For RbMg2AsSe (I-4m2) I looked for the biaxial strain in the (001) plane that gives a band gap of 0.583 eV, accepting a deviation of up to 0.006 eV. The calculations were done with PBEsol in VASP 6.6.1. For this check, calculations are possible at -1.5, -1, -0.5 and 0 % only, and I cannot add intermediate settings.

At 0 % the result is 0.540 eV. I began at one end of the available settings. The value was too low, so the only settings left to try were on one side, and I continued with -1 %. It gave 0.622 eV. The straight line through the last two results meets the target at about -0.52 %. At -0.5 %, the closest setting, the result is 0.581 eV. That is within tolerance, so I stopped there.

Below is a summary of each run mentioned so far, kept in the order they were made.

```
strain (%)  band gap (eV)
0                   0.540
-1                  0.622
-0.5                0.581
```